The search covers 14 crystals of four elements. For each candidate, UPET 0.3.1 calculates the mean nearest-neighbour distance with PET-OMat-S. The target is 1.9422 Å, with a tolerance of 0.0300 Å.

The mean atomic mass of every candidate is already known and is listed below.

```
candidate,structure,mean atomic mass (u)
HfSi3Ge2C2,P3m1,54
Ga2SbAsP2,Imm2,66
V2CuAuSe4,P-6m2,85
ZrPtRuSi2,I-4m2,89
Al3GaIn2P6,P3m1,47
GaIn2SbP2,Imm2,81
CdNiSi2O6,C2/c,32
YAlGaN3,Cc,38
TiNbAl5Mo,P4/mmm,46
ZrTiZn2O6,C2/m,37
MnAl2CoPt4,R-3m,119
Ba2Zr2Hf3O12,R-3,62
ZnGaHgSb2,P2/m,116
Ga3In3SbAs5,Pm,87
```

The choice of candidates is guided by earlier results for crystals of four elements. In these, the mean nearest-neighbour distance is mostly larger when the mean atomic mass is higher. The first candidate is HfSi3Ge2C2. Its mean nearest-neighbour distance comes out as 2.1335 Å. The value exceeds the target. A crystal with a lower mean atomic mass is chosen next: ZrTiZn2O6, at 37 u. It gives 1.9611 Å. The target of 1.9422 Å is met by this crystal. The search stops after two runs.